The aim is to find the strain along [001] under uniaxial stress at which the uniaxial stress of Li3Au (Fm-3m) reaches 0.105 GPa, to within 0.020 GPa. This is determined from calculations with PET-OMAD-S in UPET. Calculations are available only at -3, -1.5, +1.5 and +3 %.

The search begins at −3 %, which gives −0.329 GPa. At this stage the result is too low. It is known that more stretching needs more tensile stress, so the search moved to +1.5 %, which gave 0.106 GPa. The result is within the tolerance, and no further runs are needed. An interpolation between the runs puts the point of exactly 0.105 GPa at roughly +1.49 %.